Among 8 crystals that contain palladium, a crystal is sought whose maximum zone-centre phonon frequency without LO shift is 194.9 cm⁻¹, to within 4.0 cm⁻¹. For this purpose the maximum zone-centre phonon frequency without LO shift is calculated candidate by candidate with PET-OMat-S using UPET 0.3.1.

The mean nearest-neighbour distance of each candidate is known from earlier calculations and is listed in the table below.

```
candidate          mean nearest-neighbour distance (Å)
CoPdB2 (P2_1/m)                                 1.9852
Mn4Co3Pd (P4/mmm)                               2.5119
Pd3PtGe4 (Pm)                                   2.5136
Fe2CoNi4Pd (Pmmm)                               2.5017
InCuPd2 (I4/mmm)                                2.7622
FeCoPd2 (F-43m)                                 2.6192
NiPdGe (P3m1)                                   2.4477
AgPdSn8 (C222)                                  2.8431
```

The choice is guided by a trend seen in earlier results for crystals that contain palladium: among them, a larger mean nearest-neighbour distance mostly goes with a lower maximum zone-centre phonon frequency without LO shift.

The first candidate is Mn4Co3Pd, for which a maximum zone-centre phonon frequency without LO shift of 294.7 cm⁻¹ is obtained. A crystal with a larger mean nearest-neighbour distance is needed because the last value is too high. The choice falls on FeCoPd2 (mean nearest-neighbour distance 2.6192 Å), which gives 205.9 cm⁻¹. The value is too high. The next candidate is therefore InCuPd2, whose mean nearest-neighbour distance is larger, at 2.7622 Å, and for which 193.5 cm⁻¹ is obtained. With 193.5 cm⁻¹, InCuPd2 meets the target of 194.9 cm⁻¹, after three runs.